Screening elemental crystals for a chosen bulk modulus

Here is a search problem. Which of these 9 elemental crystals has a bulk modulus of 40 GPa to within 10 GPa? We answer it with VASP at the PBEsol level, one candidate after another. Here is the mean nearest-neighbour distance of each candidate, taken from earlier calculations.

```
candidate	structure	mean nearest-neighbour distance (Å)
Ir	hcp	2.71
Pd	P6_3/mmc	2.74
Cu	P6_3/mmc	2.52
Te	Pmma	3.10
Mo	bcc	2.71
Ir	fcc	2.71
Sn	Pm-3m	3.03
Rb	hcp	4.94
B	R-3m	1.72
```

To choose the next candidate, we use a trend from earlier results for elemental crystals: where the mean nearest-neighbour distance is larger, the bulk modulus is mostly lower.

Our first calculation is for Ir (hcp), and it gives a bulk modulus of 388 GPa. Since the result exceeds the target, the next candidate has a larger mean nearest-neighbour distance. This is Rb (4.94 Å), which gives 3 GPa. This is too low, so a crystal with a smaller mean nearest-neighbour distance is chosen next: Te (Pmma), with a mean nearest-neighbour distance of 3.10 Å. It gives 52 GPa. The search ends without finding a suitable crystal. By our rule and the values computed so far, the mean nearest-neighbour distance should lie between 3.10 Å and 4.94 Å, yet none of the remaining candidates falls there. The closest result was for Te (Pmma), which gave 52 GPa.